Among 11 crystals that contain nitrogen, the aim was a density of 9.06 g/cm³ to within 0.40 g/cm³. Each candidate was calculated in turn with PBEsol in the unnamed plane-wave code.

Below is the mean atomic mass of each candidate, which was known before the search.

```
candidate   structure  mean atomic mass (u)
TaMoN2           Imm2                    76
ScHfN2         P4/nmm                    63
WMoN2              Cm                    77
Al2Ga4P3N3       C222                    39
ZrHfTi2N4       I-4m2                    53
Sc4GaN5          Immm                    32
Li2SeC2SN2         Pm                    22
Al3Si5N9O        Pbcm                    20
Zr2NbCN2         I4mm                    53
Sc4InN5          I4/m                    36
Cd4N            Pm-3m                    93
```

In earlier results for crystals that contain nitrogen, the density was mostly higher when the mean atomic mass was higher. The candidates were chosen with this in mind.

The density of Al2Ga4P3N3, the first candidate, was 4.31 g/cm³. The value fell short of the target, so we moved to a higher mean atomic mass and took TaMoN2 (76 u), which gave 12.33 g/cm³. The linear estimate pointed to a mean atomic mass of about 61 u. Among the remaining candidates, ScHfN2 was nearest with 63 u, and it gave 9.29 g/cm³. With this result the crystal was identified, and the search was complete.